# Finding the strain along [001] under uniaxial stress that gives CdO (rock salt) the wanted density of states near the Fermi level

The question here is at which strain along [001] under uniaxial stress the density of states near the Fermi level of CdO (rock salt) reaches 0.17 states/eV per atom, within 0.01 states/eV per atom. I answer it with calculations using vdW-DF3-opt2 in Quantum ESPRESSO. The calculations can be set up at -4.5, -3, -1.5 and 0 %, and at no other settings.

The run at 0 % comes out at 0.26 states/eV per atom. The starting point was the extreme setting, and the value it produced was too high. Because no setting lies further out, the remaining candidates are all on one side. Running −1.5 % gives 0.21 states/eV per atom. Linearly, the last two runs point to about −2.7 %. The run at −3 %, as close as the settings allow, gives 0.17 states/eV per atom. That is close enough to the target of 0.17 states/eV per atom, and the search stops after three runs.